This section determines the biaxial strain in the (0001) plane at which Al3AsPN (P3m1) attains a density of 3.046 g/cm³, within 0.007 g/cm³, using PBE calculations carried out in VASP. Calculations are available at -1, 0, +1 and +2 % and at no other settings.

The search opens with a run at 0 %, which gives 3.092 g/cm³.

With the current result too high, the next step follows from the fact that stretching a crystal usually lowers its density. That step is +1 %, and its value is 3.046 g/cm³.

Here the result agrees with the target of 3.046 g/cm³ to within the tolerance, and the search closes after two runs.